Determining the pressure that yields a target density in CaO (rock salt)

This section seeks the pressure for which CaO (rock salt) attains a density of 3.650 g/cm³, allowing a deviation of 0.020 g/cm³. The density is calculated with PBEsol using the unnamed plane-wave code. Runs were possible at 0, 4, 8 and 12 GPa only, and the discussion below is confined to these settings.

As a starting point, the calculation at 0 GPa gives 3.438 g/cm³. At 8 GPa, the calculation gives 3.653 g/cm³. This setting was selected because the preceding value was too low and because pressure raises the density.

This is sufficiently close to the target value of 3.650 g/cm³, and the search ends here. Between the runs, interpolation gives about 7.89 GPa as the setting at which the value would be exactly 3.650 g/cm³.